**The biaxial strain in the (001) plane at which AlF3 (ReO3 type) reaches a chosen in-plane stress**

Using r2SCAN in GPAW 26.7.0, we calculate the in-plane stress of AlF3 (ReO3 type) at several values of the biaxial strain in the (001) plane until it reaches 6.0 GPa, within 0.7 GPa. Here the available settings are -2, -1, +1 and +2 %, and results exist for no others.

At −1 %, the first run gives a value of −3.7 GPa.

As the value we have is too low, we use the fact that more stretching needs more tensile stress to decide where to go next. This points to +2 %, for which the calculation gives 6.0 GPa.

With this result inside the tolerance, the search is finished.